Finding the pressure that gives YAgO2 (P6_3/mmc) a chosen band gap

At which pressure does the band gap of YAgO2 (P6_3/mmc) reach 5.913 eV, within 0.010 eV? This section answers the question with SOGGA11-X calculations in VASP. Before these calculations, the structures had been relaxed with another method, r2SCAN. The runs can only be made at the following settings: 0, 4, 8, 12 and 16 GPa.

As a starting point, we take 4 GPa. The result is 6.000 eV. That is too high. To find out which way to move, a second run at 0 GPa is needed. It gives 5.913 eV. That is close enough to 5.913 eV, and no further runs are needed.